Search over biaxial strain in the (0001) plane for AlInO3 (P6_3/mmc). Target mean nearest-neighbour distance: 1.9300 Å ± 0.0009 Å. Method r2SCAN, program VASP 6.6.1. The available settings are -1.5, -0.75, 0, +0.75 and +1.5 %, and no others can be run.

The first calculation, at 0 %, returns 1.9369 Å. As stretching a crystal usually moves its atoms apart, a value that is too high calls for a step toward -0.75 %. That run gives 1.9327 Å.

Straight-line estimate: -1.23 %. Next run at -1.5 %, the nearest available, returns 1.9283 Å. The target of 1.9300 Å is bracketed by the neighbouring settings -1.5 % and -0.75 %, yet both results miss the tolerance. The nearer one is -1.5 %, giving 1.9283 Å. A straight line between them reaches 1.9300 Å at about -1.21 %. No available setting meets the target.